The aim here is to find the biaxial strain in its plane that gives Pd2TeSeS2 (single layer) a minimum direct gap of 1.48 eV, within 0.01 eV. All runs use PBE, in VASP. Runs are available only at -1, 0, +1 and +2 %.

The search starts at 0 %. This gives 1.52 eV.

This is above the target. A second run, at +2 %, is needed to find the direction. It gives 1.44 eV.

A straight line through the last two points crosses the target at about +1.0 %. The run at +1 %, the nearest setting, gives 1.48 eV.

This meets the target of 1.48 eV within the tolerance. The search is complete.